Task for Ti2Fe4SnC (P4/mmm): tune the pressure until the lattice parameter a hits 3.9161 Å, within 0.0020 Å. All runs use LDA in VASP 6.6.1. The setup allows runs at 0, 2.5, 5 and 10 GPa and at no other settings.

Starting point 10 GPa. Result: 3.8925 Å. We know that pressure usually shortens the lattice parameters. With the value too low, the next setting is 2.5 GPa, and it returns 3.9289 Å. The linear estimate from the last two runs points to 5.1 GPa. We run at 5 GPa, the closest setting we have, and get 3.9160 Å. This is within the tolerance, so the search stops here.